The question is which pressure gives Cu2NF (P-4m2) a lattice parameter a of 2.7775 Å, within 0.0080 Å. It is answered by calculations with r2SCAN, carried out in GPAW 26.7.0. Calculations are available only at the following settings: 0, 5, 10 and 15 GPa.

Starting at 0 GPa, the result is 2.8864 Å.

It is known that pressure usually shortens the lattice parameters. With the current value too high, the next run therefore uses 5 GPa and returns 2.8311 Å.

A linear estimate from the last two runs puts the target at about 9.8 GPa. The closest setting available is 10 GPa, and it gives 2.7813 Å.

That is close enough to 2.7775 Å, and no further runs are made. In total three runs were needed.